Selecting from crystals that contain selenium by volume per atom

We search 11 crystals that contain selenium for a volume per atom of 20.49 Å³, within 0.70 Å³, with one HSE06+D3 calculation in VASP per candidate.

Known values of mean atomic mass for the candidates are given below.

| candidate | structure | mean atomic mass (u) |
|---|---|---|
| HfSe2 | R-3m | 112 |
| GeSeS | P2_1/c | 61 |
| H3SeC4 | P2_1/c | 16 |
| Bi4Sb2Se3 | P-3m1 | 146 |
| Ca2Al2Se5 | P-3m1 | 59 |
| Sb2Te2Se | C2/m | 116 |
| Sb6Te3Se4S2 | P-1 | 100 |
| As2Te2Se | R-3m | 97 |
| H4SeCN2 | P2_12_12 | 15 |
| In8Se7S | R3m | 94 |
| MoSe2 | R3m | 85 |

The choice uses the trend found earlier for crystals that contain selenium: a higher mean atomic mass mostly comes with a larger volume per atom. First, Bi4Sb2Se3 is calculated, giving 29.99 Å³. This is too high, so a crystal with a lower mean atomic mass follows: MoSe2 (85 u), which gives 20.14 Å³. It is thus the crystal sought, identified after two runs.